The question is at which strain along [010] under uniaxial stress the mean nearest-neighbour distance of TiNbSi2 (Pmmm) reaches 2.5945 Å, within 0.0020 Å, and PBE calculations in CP2K are used to find it. We can run the calculation at -3, -1.5, 0, +1.5 and +3 % and at no other setting.

A first calculation at 0 % comes out at 2.6000 Å.
At this point the result is too high. We know that stretching a crystal usually moves its atoms apart, so the search moves to -3 %, and that run gives 2.5808 Å.
A linear estimate from the last two results points to roughly -0.9 %. Running at -1.5 %, the nearest setting to that, gives 2.5901 Å.
The search ends without a match. Between -1.5 % and 0 %, two adjacent settings, the result passes through 2.5945 Å, but neither falls within the tolerance. The nearer of the two is -1.5 %, giving 2.5901 Å, and a linear estimate places the target near -0.8 %.